**Search over biaxial strain in the (0001) plane for a chosen density of ZnBeTeSe (P3m1)**

The task is to find the biaxial strain in the (0001) plane at which the density of ZnBeTeSe (P3m1) reaches 5.03 g/cm³, within 0.01 g/cm³. Each run is a PBE calculation in VASP 6.6.1. Only the settings -1.5, -0.75, 0, +0.75 and +1.5 % are supported for runs.

Starting at +0.75 %, the run returns 4.97 g/cm³.

The result is too low, and because stretching a crystal usually lowers its density, the search moves to 0 %. This run gives 5.03 g/cm³.

This is within the tolerance of the target, and the search ends after two runs.